**Minimum direct gap of LiZnP (half-Heusler) as a function of strain along [110] under uniaxial stress**

The task: find the strain along [110] under uniaxial stress at which the minimum direct gap of LiZnP (half-Heusler) comes to 1.55 eV, within 0.01 eV. The runs use PBEsol in VASP. Each run must use one of the listed settings. These are 0, +0.75, +1.5 and +2.25 %.

First try: 0 %. This gives 1.64 eV. At the end of the range, the first run gave a value that is too high. That leaves settings on one side only. Next is +1.5 %, which gives 1.55 eV. It meets the tolerance. In total the search took two runs.